**Searching crystals of four elements for a chosen c-axis lattice thermal conductivity at 300 K**

Using PET-OMat-S+D3(BJ) in UPET, we will calculate the c-axis lattice thermal conductivity at 300 K of 12 crystals of four elements one by one until we find one at 12.39 W/(m K), allowing a deviation of 0.90 W/(m K). Here is the transverse speed of sound of every candidate, taken from earlier calculations:

```
candidate	transverse speed of sound (km/s)
Al2GaP2N (I-4m2)	4.2
Al2GaAsP2 (I-4m2)	3.6
LiGeBS4 (I-4)	2.9
MgCu2GeTe4 (I-42m)	1.8
AlGaIn2P4 (P-4m2)	3.0
GaInBP3 (P3m1)	2.6
AlGaIn2As4 (P-4m2)	2.4
Al4Sb2AsP (I-42m)	3.0
Zn3CdSeS3 (R3m)	2.4
AlGaIn2Sb4 (P-4m2)	2.0
Zn3BeSeS3 (R3m)	3.0
LiGeBSe4 (I-4)	1.9
```

Since earlier results for crystals of four elements show that a higher transverse speed of sound mostly comes with a higher c-axis lattice thermal conductivity at 300 K, the transverse speed of sound gives us a hint about where to look. To start, we calculate LiGeBSe4 and obtain 5.24 W/(m K). This is too low, so a crystal with a higher transverse speed of sound is taken next: AlGaIn2As4, with 2.4 km/s. It gives 13.01 W/(m K). This is the crystal we were looking for, so the search is finished.